Which of 11 films that contain cadmium has an ionisation energy of 10.11 eV, within 0.05 eV? The ionisation energy is calculated with PBE0@PBE in GPAW for one candidate at a time. The crystal structures had been relaxed with PBE before these calculations.

Values of the band gap for all candidates are available from earlier calculations and appear below.

| candidate | crystal structure | film | band gap (eV) |
|---|---|---|---|
| MgZnCd2Te4(010) | Cm | 4.6 Å | 3.62 |
| CaCd2As2(11-20) | P-3m1 | 4.5 Å | 2.25 |
| CdHgS2(11-20) | R3m | 6.3 Å | 2.81 |
| MgCdTe2(11-20) | R3m | 13.9 Å | 3.03 |
| CdSe2(001) | Pa-3 | 13.5 Å | 2.08 |
| Zn2CdSe3(010) | Imm2 | 6.2 Å | 3.24 |
| Mg2CdO3(010) | Immm | 6.7 Å | 3.95 |
| CaCdF4(101) | P4/mmm | 6.4 Å | 7.13 |
| ZrCdSeC(11-20) | P3m1 | 4.0 Å | 2.86 |
| Cd3Te2Se(11-20) | P3m1 | 9.2 Å | 2.65 |
| CdPbSeS(11-20) | R3m | 10.6 Å | 3.04 |

The choice is guided by earlier results for films that contain cadmium: in these, a larger band gap mostly comes with a higher ionisation energy.

The search starts with CdPbSeS(11-20), which gives 6.15 eV. Since the result is too low, the next candidate has a larger band gap. This is CaCdF4(101), at 7.13 eV, and it gives 10.14 eV. Since this is within the tolerance of the target value, this crystal is the one that was looked for, found after two runs.